Choice of the biaxial strain in the (100) plane for a prescribed mean nearest-neighbour distance of ZrHf3Se8 (C2/m)

Objective: the biaxial strain in the (100) plane at which ZrHf3Se8 (C2/m) has a mean nearest-neighbour distance of 2.6637 Å, to within 0.0010 Å. Method: PBE+D3(BJ) as implemented in VASP. Calculations are available only at the following settings: -2.4, -1.6, -0.8 and 0 %.

An initial run at 0 % gives 2.6673 Å. The result so far is too high. Given that stretching a crystal usually moves its atoms apart, -0.8 % is chosen next and yields 2.6614 Å. No setting meets the tolerance. The target of 2.6637 Å lies between the results for -0.8 % and 0 %, which are neighbouring settings, but neither result is close enough. The closest is -0.8 %, at 2.6614 Å. Linear interpolation between the two places the target at about -0.49 %.